## Searching crystals that contain yttrium for a given maximum zone-centre phonon frequency without LO shift

Among 15 crystals that contain yttrium, one is sought whose maximum zone-centre phonon frequency without LO shift is 219.41 cm⁻¹, within 30.00 cm⁻¹. Each candidate is calculated in turn, using SevenNet-l3i5 in SevenNet. Earlier calculations give the mean nearest-neighbour distance for every candidate. They are listed below.

| candidate | structure | mean nearest-neighbour distance (Å) |
|---|---|---|
| LaLu2YO6 | P4/mmm | 2.276 |
| YScN2 | P4/mmm | 2.365 |
| YNbO4 | P2_1/c | 2.039 |
| YNbCoAu | Amm2 | 2.693 |
| YCr2B6 | Immm | 1.931 |
| Y2ZrPbO6 | I-42m | 2.223 |
| Sr2YNbO6 | P4/mmm | 2.214 |
| YVSi2O8 | I-4m2 | 1.732 |
| YMg | CsCl type | 3.294 |
| YAs | rock salt | 2.919 |
| Y2Hf2InN5 | R-3m | 2.342 |
| YAuSO | P3m1 | 2.234 |
| YTaO4 | Cmmm | 2.040 |
| Y6Al2C | Fm-3m | 2.617 |
| La2YAlO6 | Pm | 2.053 |

Among crystals that contain yttrium, the mean nearest-neighbour distance and the maximum zone-centre phonon frequency without LO shift mostly move in opposite directions. So a larger mean nearest-neighbour distance points to a lower maximum zone-centre phonon frequency without LO shift. This guides the next choice.

The first candidate is YVSi2O8. Its maximum zone-centre phonon frequency without LO shift comes out as 1023.22 cm⁻¹.

The value is too high. So the search moves to a larger mean nearest-neighbour distance. The next candidate is YAs (2.919 Å), which gives 156.52 cm⁻¹.

A linear estimate from the last two results places the target near a mean nearest-neighbour distance of 2.833 Å. The closest remaining candidate is YNbCoAu (2.693 Å). It gives 201.33 cm⁻¹.

The value is close enough to 219.41 cm⁻¹. This crystal is therefore the answer.